## Screening crystals of three elements for a chosen value of the net spin moment per atom

Which of 10 crystals of three elements has a net spin moment per atom of 1.19 μB, within 0.04 μB, is settled here by calculating the candidates one after another with revPBE in GPAW 26.7.0. Structural relaxation had already been done with PBEsol, and the calculations use those structures. Values of the density of states near the Fermi level, known from earlier calculations, are collected below for all candidates.

| candidate | structure | DOS within 0.2 eV of the Fermi level (states/eV per atom) |
|---|---|---|
| AlCo3Cu4 | P3m1 | 0.590 |
| VInO3 | R3c | 0.603 |
| TiTaO4 | Cmmm | 0.503 |
| CrCdSe2 | R3m | 0.524 |
| CoCuAu2 | C2/m | 0.920 |
| LaScFe4 | F-43m | 1.075 |
| MnCoAs4 | P2/m | 0.362 |
| Co2Cu3Ag | Pm | 0.752 |
| LaTiO3 | P3m1 | 0.450 |
| MnCo6Pt | P4/mmm | 1.479 |

For crystals of three elements, earlier results indicate that a higher density of states near the Fermi level usually comes with a larger net spin moment per atom. The search uses this as a guide.

Starting with Co2Cu3Ag, the calculation gives 0.51 μB.

Too low a result points to a higher density of states near the Fermi level, and LaScFe4, at 1.075 states/eV per atom, is calculated next, yielding 1.17 μB.

Here the tolerance is met, and this crystal is the one that was looked for.